### Density of AlRu (CsCl type) as a function of share of Ru replaced by Co

The aim here is to find the share of Ru replaced by Co at which AlRu (CsCl type) has a density of 7.2 g/cm³, give or take 0.1 g/cm³. Each run uses PET-OMAD-S in UPET 0.3.1. For this, the options are 0, 25, 50, 75 and 100 %, with nothing outside that list.

Run one is at 75 % and comes out at 6.8 g/cm³. This is too low, and the right direction is not yet known. At 25 %, the second run gives 7.7 g/cm³. Drawing a straight line through the last two results puts the target near 53 %. We run the nearest available setting, 50 %, and get 7.2 g/cm³. Close enough to 7.2 g/cm³, so no further runs are needed.

The table that follows gathers the runs described above, listed in the order they were made.

| share replaced (%) | density (g/cm³) |
|---|---|
| 75 | 6.8 |
| 25 | 7.7 |
| 50 | 7.2 |